The aim is to determine the pressure for which HfTiSn2O6 (I4mm) attains a minimum direct gap of 1.90 eV, within a tolerance of 0.01 eV. The calculations are carried out in GPAW with PBEsol. Calculations are available only at the following settings: 0, 4, 8 and 12 GPa.

The initial setting is 0 GPa, and the corresponding result is 2.11 eV.

At the extreme setting used first, the value was too high. This leaves only the settings on one side to be tried. The run at 8 GPa gives 1.90 eV. The result is within the tolerance, so no further run is needed. In total, two runs were made.